On the share of In replaced by Ga required for a prescribed volume per atom of In2O3 (R-3c)

At which share of In replaced by Ga does the volume per atom of In2O3 (R-3c) attain 10.15 Å³, within a tolerance of 0.20 Å³? This question is addressed by PBE calculations in VASP. Calculations could be carried out only at 0, 25, 50, 75 and 100 %.

The first run, at 0 %, gives 13.28 Å³. A result that is too high at the outermost setting leaves only one direction open. The subsequent run therefore used 25 %, for which the value was 12.41 Å³. A linear estimate from the last two runs gives about 90 %. The nearest setting that can be used is 100 %, yielding 10.11 Å³. The result agrees with the target of 10.15 Å³ within the tolerance, which concludes the search.